Target: a minimum direct gap of 2.217 eV, give or take 0.200 eV. Candidates: 12 crystals that contain boron. Method: HSE06@PBE in GPAW 26.7.0, one crystal per run. Structure relaxation was done separately, with PBEsol. Known beforehand, the mean atomic mass of the candidates:

```
candidate   structure  mean atomic mass (u)
AlGaB2N4         P3m1                    22
InBSbP           P3m1                    70
Al2GaBN4         P3m1                    24
AlGa4BAs6          Cm                    64
AlB5As2P4          Cm                    30
GaB2SbAs2       I-4m2                    60
Al3GaB2As6       P31m                    52
AlBPN          Pmc2_1                    21
AlBN2              C2                    16
B2CS              R3m                    16
AlBPN            P3m1                    21
InB3N4          P-43m                    25
```

In earlier results for crystals that contain boron, mean atomic mass and minimum direct gap mostly move in opposite directions: a higher mean atomic mass, a smaller minimum direct gap. That tells us where to look.

The first run, for InBSbP, gives 1.168 eV.

Below target. Next is GaB2SbAs2, with a lower mean atomic mass of 60 u. Result: 0.905 eV.

The rule of thumb fails for GaB2SbAs2: its result moves away from the target. The mean atomic mass is not the whole story, and we keep going. Since that is too low, we pick a crystal with a lower mean atomic mass, namely Al3GaB2As6 at 52 u. It gives 1.282 eV.

A straight line through the last two results puts the target at a mean atomic mass of about 32 u. Of the candidates left, AlB5As2P4 comes nearest, at 30 u, and gives 2.194 eV.

That fits, so the search stops with this crystal after four runs.